# The biaxial strain in the (0001) plane at which HfN (NiAs type) reaches the target strain normal to the plane

At which biaxial strain in the (0001) plane does the strain normal to the plane of HfN (NiAs type) reach -0.56 %, within 0.10 %? Calculations with PET-MAD-S 1.6 in UPET are used to find out. Runs can be performed at -3, -1.5, +1.5 and +3 % and at no other settings.

The first run, at -3 %, gives 1.18 %. The value so far is too high. Since a crystal that is stretched in a plane usually gets thinner across it, the next setting is +1.5 %. It gives -0.53 %. The target was -0.56 %. This result is within the tolerance, so no further run is needed.